Which pressure gives Mo (bcc) a shear modulus of 127.21 GPa, within 0.50 GPa? We address this with PBE calculations in VASP. Calculations are available only at 0, 2.5, 5 and 7.5 GPa.

We start at 0 GPa. This gives 117.47 GPa. Starting from the end of the range gives a value that falls short of the target. All remaining settings lie on one side. The next choice is 2.5 GPa, giving 120.81 GPa.

We draw a straight line through the last two results. It reaches the target at about 7.3 GPa. At 7.5 GPa, the nearest option, we obtain 127.16 GPa. The search is complete after three runs, as this result lies within the tolerance.